I wanted to know at which biaxial strain in the (001) plane the electronic permittivity of SrCl2 (fluorite) reaches 2.975, within 0.005. I answered this with calculations using PBEsol in Quantum ESPRESSO. Calculations are possible at -2, -1, 0, +1 and +2 % only, and at no other setting.

At 0 %, the first run gives 3.017. This is above the target. To learn which way to go, I made a second run at −1 % and obtained 3.040.

A straight line through the last two runs reaches the target at about +1.8 %. The nearest setting available is +2 %, which gives 2.973. The result meets the target of 2.975 within the tolerance, so the search ends after three runs.